This search uses PBEsol in GPAW to find out at which thickness of a film with (11-20) faces the surface energy of BaSi2 (P-3m1) comes to 0.66 J/m², within 0.01 J/m². The available settings are limited to 4, 6.1, 8.1 and 10.1 Å.

First up is 10.1 Å, giving 0.57 J/m². Run one used an extreme setting, and its value was too low. That leaves settings on one side only, and 8.1 Å comes next, giving 0.59 J/m². The last step went the right way but not far enough, so the next run goes further, to 6.1 Å. It gives 0.66 J/m². This is close enough to 0.66 J/m², and the search ends.